Sought among 13 crystals of space group P6_3/mmc: a density of 8.61 g/cm³, within 0.20 g/cm³. Candidates are calculated one at a time with PET-OMat-S in UPET 0.3.1. Each candidate with its mean atomic mass, known beforehand:

```
candidate  mean atomic mass (u)
TiZn2                        60
Zr3Bi                       121
NiAs                         67
ScTaN2                       63
Nb2RuC                       75
AlAgS2                       50
Hf2InC                      121
LaSeF                        79
Al3Co                        35
Cr4AlN3                      35
Na3As                        36
LaMg2                        63
ScInO3                       42
```

For crystals of space group P6_3/mmc, earlier results link a higher mean atomic mass mostly to a higher density. The choice of candidates follows this.

Candidate 1 is LaMg2, with a density of 3.68 g/cm³.

Below the target, so a higher mean atomic mass is tried next. Zr3Bi, at 121 u, gives 8.67 g/cm³.

Close enough to 8.61 g/cm³, so this is the crystal sought.